We want the biaxial strain in the (0001) plane that brings the density of Co3Pd (R-3m) to 9.856 g/cm³, give or take 0.010 g/cm³. Calculations with MEAM, run in LAMMPS 22 Jul 2025, are used to find it. The set-up allows -2.25, -1.5, -0.75 and 0 % only, so any answer has to come from one of these.

Starting at 0 %, the result is 9.684 g/cm³. Current result too low. Physically, stretching a crystal usually lowers its density. That points towards −1.5 %, which returns 9.861 g/cm³. This meets the target of 9.856 g/cm³ to within the tolerance, and the search ends. If one interpolates between the runs, the setting for exactly 9.856 g/cm³ comes out near −1.458 %.